The question is which of 12 crystals that contain selenium has a band gap of 1.11 eV, within 0.06 eV. The band gap is calculated with WC in ABINIT, one candidate at a time. The crystal structures used here had been relaxed beforehand with r2SCAN.

For each candidate, the table gives the mean atomic mass, which is known in advance.

| candidate | mean atomic mass (u) |
|---|---|
| BaTiSe3 (cubic perovskite) | 84 |
| BeCu2SiSeS3 (Cm) | 42 |
| SiSe2 (I-42d) | 62 |
| Pb2TeSe (Cm) | 155 |
| Pb2SeS (Cm) | 131 |
| ZnCdSeS (Pmm2) | 72 |
| Pb6TeSe3S2 (Cm) | 139 |
| MgMnTeSe (Pmm2) | 71 |
| Pb6Te2Se3S (Cm) | 147 |
| ScCuSeS (Pmm2) | 55 |
| GaAgTeSe (Cm) | 96 |
| MgCdSeS (Pmm2) | 62 |

Within crystals that contain selenium, previous results suggest that a higher mean atomic mass usually comes with a smaller band gap, so the mean atomic mass serves as a guide. The search opens with BeCu2SiSeS3, for which the result is 1.21 eV. To bring the result down, a crystal with a higher mean atomic mass is needed, and ScCuSeS, with a mean atomic mass of 55 u, gives 1.12 eV. This meets the target of 1.11 eV within the tolerance, so this crystal is the match, after two runs.